# Strain along [010] under uniaxial stress needed to reach a target uniaxial stress in Si5Ge3 (Cmm2)

Using Tersoff in LAMMPS, we determine at which strain along [010] under uniaxial stress the uniaxial stress of Si5Ge3 (Cmm2) comes to 1.07 GPa, within 0.20 GPa. For this question, results exist at -1.6, -0.8, +0.8 and +1.6 % only.

Run one is made at -1.6 %. It gives -2.26 GPa. The value so far is too low. Since more stretching needs more tensile stress, the next setting to try is +0.8 %, which gives 1.19 GPa. Since this lies within the tolerance, the search is finished. Between the calculated points, an interpolation places exactly 1.07 GPa at roughly +0.717 %.